At which biaxial strain in the (001) plane does Mo (bcc) have a volume per atom of 15.8 Å³, within 0.1 Å³? This is determined with PBEsol calculations in GPAW. The available settings are limited to 0, +0.8, +1.6 and +2.4 %. No other values can be run.

A first calculation at +1.6 % yields 15.6 Å³. The current value is too low, and stretching a crystal usually gives it more volume. The search therefore moves to +2.4 %. The result there is 15.8 Å³. At +2.4 %, with 15.8 Å³, the target of 15.8 Å³ is met. The search took two runs.